Goal: a minimum direct gap of 3.28 eV, within 0.10 eV. Candidates: 10 crystals that contain selenium. Method: PBE0 in the unnamed plane-wave code, one candidate per run. The crystal structures were relaxed beforehand with PBE. Known in advance: the mean atomic mass of each candidate. Here it is:

| candidate | structure | mean atomic mass (u) |
|---|---|---|
| MnSe | NiAs type | 66.95 |
| Zn2SeS | P-4m2 | 60.45 |
| Ti3Se2O4 | C2 | 40.62 |
| Sc2SeC | R3m | 45.22 |
| Pb4SeS3 | R-3m | 125.49 |
| Mg2SeS | P-4m2 | 39.91 |
| Cd3Hg2SeS4 | R3m | 94.56 |
| MgSe | rock salt | 51.64 |
| Li2ZnSeO | P4/mmm | 34.85 |
| Zn2Cd2Te3Se | R3m | 102.17 |

Among crystals that contain selenium, earlier results link mean atomic mass and minimum direct gap: those with a higher mean atomic mass mostly have a smaller minimum direct gap. This helps us pick.

We calculate Mg2SeS first. It gives 4.40 eV. Since the result is too high, we choose a crystal with a higher mean atomic mass. This is MnSe, at 66.95 u. Its result is 3.16 eV. From a straight line through the two most recent points, a mean atomic mass of about 64.33 u is expected to meet the target. Among those left, Zn2SeS (60.45 u) is nearest, and its result is 3.27 eV. The result is within the tolerance of the target. We have found the crystal.